We have 16 films with (110) faces that contain oxygen and want one whose ionisation energy is 5.92 eV, give or take 0.10 eV. The ionisation energy is calculated with the unnamed code at the PBEsol level, one crystal at a time.

Earlier calculations provide the following values of the band gap for the candidates.

\begin{tabular}{lrrr}
\hline
candidate & crystal structure & film & band gap (eV) \\
\hline
ThGeO4(110) & I4\_1/amd & 12.8 Å & 3.46 \\
Lu2Si2O7(110) & C2/m & 5.3 Å & 3.54 \\
Mn2As2O7(110) & C2/m & 5.2 Å & 1.21 \\
PaYO4(110) & I4\_1/amd & 7.5 Å & 3.00 \\
HfO2(110) & Pca2\_1 & 10.9 Å & 3.88 \\
HfSiO4(110) & I4\_1/amd & 11.6 Å & 4.58 \\
BeO(110) & P4\_2/mnm & 8.2 Å & 5.37 \\
Mg3ZnO4(110) & P4/mmm & 8.5 Å & 2.44 \\
Ba4P2O(110) & Cmce & 16.2 Å & 1.06 \\
Cu4SeO(110) & P-43m & 13.2 Å & 0.36 \\
MgVO3(110) & Cmcm & 9.3 Å & 0.44 \\
Hf2SO3(110) & – & 11 Å, S at the surface & 0.25 \\
TaCrO4(110) & I4\_1md & 4.6 Å & 0.78 \\
ZrO2(110) & P2\_1/c & 10.9 Å & 3.72 \\
MgZnO2(110) & P4/mmm & 17.0 Å & 1.35 \\
LaBiTe2O(110) & P4/nmm & 8.5 Å & 0.36 \\
\hline
\end{tabular}

We can use earlier results for films with (110) faces that contain oxygen here: those with a larger band gap mostly have a higher ionisation energy, so this guides the choice.

First, Mg3ZnO4(110): the calculation gives 4.84 eV. Since the value is too low, we look for a larger band gap. ZrO2(110) has 3.72 eV, and its result is 5.91 eV. That falls within the tolerance, so the search among the crystals is complete.